The aim is to find, among 14 films that contain antimony, a crystal with an electron affinity of 4.359 eV, allowing 0.040 eV. Calculations with PBE in SIESTA 5.4.2 are done for one candidate after another. The geometries were taken from an earlier relaxation with PBEsol.

For each candidate, the table below lists the band gap obtained in earlier calculations.

```
candidate         crystal structure                    film  band gap (eV)
Al6SbAs5(10-10)                P31m                   6.1 Å            0.8
MnSbS2Br(010)                  C2/m                   7.6 Å            0.8
Ga2SbAs(11-20)                  R3m                   4.2 Å            1.3
AlGa4Sb5(11-20)                 R3m                   4.3 Å            1.2
AlIn4Sb2P3(010)                 R3m                   4.3 Å            1.7
AlGa4SbAs4(010)                  Cm                   8.2 Å            1.0
In2SbP(11-20)                   R3m                   8.8 Å            1.1
AlGaSbAs(11-20)                   –  8 Å, Sb at the surface            0.5
KSbO3(11-20)                    R-3                   5.4 Å            2.5
AlGa2SbP2(11-20)                  –  8 Å, Sb at the surface            0.9
GaInSbAs(11-20)                P3m1                   8.6 Å            1.2
Ga3Sb2As(11-20)                P3m1                   8.5 Å            0.8
GaSb(11-20)                wurtzite                   8.6 Å            1.0
Ca2Sb(100)                   I4/mmm                   4.7 Å            0.4
```

Within films that contain antimony, earlier results link a larger band gap to a smaller electron affinity in most cases, which offers a guide for the search. A first calculation on Ga2SbAs(11-20) yields 3.528 eV. Being below the target, this result leads us to Al6SbAs5(10-10), which has a smaller band gap of 0.8 eV. The calculation returns 4.333 eV. That crystal meets the target within the tolerance, so the search concludes here, having taken two runs.